A crystal with a density of states near the Fermi level of 0.148 states/eV per atom, to within 0.010 states/eV per atom, is to be found among 10 crystals of space group P-3m1 that contain silicon. Each candidate is calculated in turn with LDA in VASP 6.6.1. The candidates are listed below together with their known mean atomic mass.

| candidate | mean atomic mass (u) |
|---|---|
| Ta3SiGe2 | 119.37 |
| Al2PdSi2 | 43.31 |
| Ga2PdSi2 | 60.41 |
| Tl2PdSi2 | 114.27 |
| Co2PtSi6 | 53.50 |
| Pd3Si2 | 75.09 |
| In2PdSi2 | 78.45 |
| SrAl2Si2 | 39.55 |
| CaAl2Si2 | 30.04 |
| NiPt2Si6 | 68.60 |

A trend known from earlier results for crystals of space group P-3m1 that contain silicon was used: a higher mean atomic mass mostly goes with a higher density of states near the Fermi level. First, Ga2PdSi2 is calculated, giving a density of states near the Fermi level of 0.265 states/eV per atom. A crystal with a lower mean atomic mass is required, as the last value is too high. SrAl2Si2, whose mean atomic mass is 39.55 u, yields 0.154 states/eV per atom. The target 0.148 states/eV per atom is thereby met, so this crystal was taken as the one looked for.